## Search among crystals of space group P4/mmm that contain gold for a target Fermi velocity

Objective: a Fermi velocity of 2.6 ×10⁵ m/s ± 0.3 ×10⁵ m/s among 12 crystals of space group P4/mmm that contain gold. Method: PBEsol in GPAW, one candidate per run.

For guidance, the mean atomic mass of each candidate is known and tabulated here.

\begin{tabular}{lr}
\hline
candidate & mean atomic mass (u) \\
\hline
Ag3Au & 130 \\
V2CrAu & 88 \\
InAu2Sb & 158 \\
VZn2Au & 95 \\
TaAu & 189 \\
Ni2AuSn & 108 \\
Cu2AuSn & 111 \\
V2CoAu & 89 \\
BaMnAu2 & 147 \\
Li2TiAu & 65 \\
Ga2FeAu & 98 \\
GaAuRu2 & 117 \\
\hline
\end{tabular}

For crystals of space group P4/mmm that contain gold, earlier results link a higher mean atomic mass to a mostly higher Fermi velocity. The next candidate is chosen on that basis.

Starting with BaMnAu2, the calculated Fermi velocity is 4.8 ×10⁵ m/s. This is too high, so a crystal with a lower mean atomic mass is next: GaAuRu2, with 117 u. It gives 3.3 ×10⁵ m/s. Since the result is above target, Ni2AuSn is chosen for its lower mean atomic mass of 108 u. It gives 3.8 ×10⁵ m/s. The result for Ni2AuSn moved away from the target, against the rule of thumb. Mean atomic mass is therefore not the only factor. The search continues. Since the result is above target, VZn2Au is chosen for its lower mean atomic mass of 95 u. It gives 3.9 ×10⁵ m/s. Contrary to the guiding rule, VZn2Au is further from the target. Other factors besides mean atomic mass are involved, and the search goes on. Since the result is above target, V2CrAu is chosen for its lower mean atomic mass of 88 u. It gives 2.7 ×10⁵ m/s. The search ends here with this crystal. Total: five runs.